So for ZrN (NiAs type), we're looking for the share of N replaced by C where the lattice parameter c comes out at 5.5223 Å, within 0.0020 Å. The runs are r2SCAN, done in VASP. We can't pick any setting we like. We can run at 0, 5.56, 12.5 and 25 %, and only there.

Let's begin at 12.5 %. We get 5.5012 Å. That's too low. One run doesn't tell us which way to go. So we try 5.56 % next. It gives 5.4932 Å. The straight line through the last two results reaches the target near 30.8 %. So next is 25 %, the closest we have. That gives 5.5233 Å. Close enough to 5.5223 Å. We can stop.